Search for a prescribed density among crystals of four elements

This search identifies, among 14 crystals of four elements, a crystal whose density equals 5.2 g/cm³ within 0.2 g/cm³, calculating one candidate at a time (MACE-MPA-0, MACE). Each candidate's mean atomic mass is available beforehand:

\begin{tabular}{lr}
\hline
candidate & mean atomic mass (u) \\
\hline
Cs2Sn2Br3Cl3 (P-4m2) & 84.9 \\
Li2Mn3CoO8 (R-3m) & 26.1 \\
Zn3Cd3Te5S (Pmmm) & 100.3 \\
Nb2VCN2 (Immm) & 46.1 \\
Zn2PHO5 (P-1) & 27.0 \\
Zr2HfPb3O9 (Pm) & 75.1 \\
Be2CdHgS4 (P3m1) & 57.4 \\
Ti2AlGaO6 (R3) & 28.8 \\
V2CoNiSi2 (P-4m2) & 45.9 \\
AgMo2BiO8 (I-4) & 53.1 \\
Ba3Cu4PbTe8 (I4mm) & 118.4 \\
FeRuSb2O6 (Pmm2) & 49.6 \\
ZrSi5SnC5 (Cm) & 34.2 \\
Co2Au4Pd3Sb3 (P3m1) & 132.5 \\
\hline
\end{tabular}

Guided by earlier results, in which crystals of four elements with a higher mean atomic mass mostly show a higher density, the search proceeds accordingly.

The first candidate, ZrSi5SnC5, gives 4.3 g/cm³. The value is too low. AgMo2BiO8, with a higher mean atomic mass (53.1 u), gives 6.3 g/cm³. From a straight line through the last two points, the target lies at a mean atomic mass near 42.7 u. We calculate V2CoNiSi2 (45.9 u) and obtain 5.6 g/cm³. The search ends without a match. The results so far and the guiding rule place the wanted mean atomic mass between 34.2 u and 45.9 u, but no untried candidate falls in this interval. The closest result is that of V2CoNiSi2, at 5.6 g/cm³.